This record covers a search among 13 crystals that contain magnesium for a band gap of 2.738 eV within 0.100 eV. The band gap of each candidate was calculated individually, using PBEsol in GPAW 26.7.0. All calculations used structures previously relaxed at the PBE level.

The candidates and their known mean atomic mass were as follows.

| candidate | structure | mean atomic mass (u) |
|---|---|---|
| Mg4Cu4AsP3 | P-43m | 43.3 |
| MgZn3S4 | P3m1 | 43.6 |
| MgS | rock salt | 28.2 |
| MgInSn2 | Heusler | 94.1 |
| Mg4SiGeO8 | P3m1 | 23.3 |
| MgZnGe2O6 | R3 | 33.1 |
| MgNb2O6 | P-42_1m | 34.0 |
| MgZn3Te4 | P3m1 | 91.4 |
| MgZnIn4O8 | F-43m | 48.4 |
| MgZn3O4 | Amm2 | 35.6 |
| Mg2ZnTe2S | P3m1 | 66.9 |
| MgAg4Sn | F-43m | 95.7 |
| MgPbSeS | Pmm2 | 85.6 |

For crystals that contain magnesium, earlier results indicated that the band gap was mostly smaller where the mean atomic mass was higher. The search made use of this. The search started with MgZn3Te4, which gave 1.102 eV. Since the value fell short of the target, MgZnIn4O8 was chosen for its lower mean atomic mass of 48.4 u. The result was 1.387 eV. To bring the value up, a lower mean atomic mass was needed. Mg4SiGeO8, at 23.3 u, was calculated and returned 3.750 eV. A linear estimate from the last two results placed the target near a mean atomic mass of 34.0 u. The closest remaining candidate, MgNb2O6 at 34.0 u, returned 2.473 eV. By linear estimate, the target corresponded to a mean atomic mass of about 31.8 u. MgZnGe2O6 was the closest remaining match at 33.1 u and gave 2.661 eV. This crystal matched the requirement, and the search ended after five runs.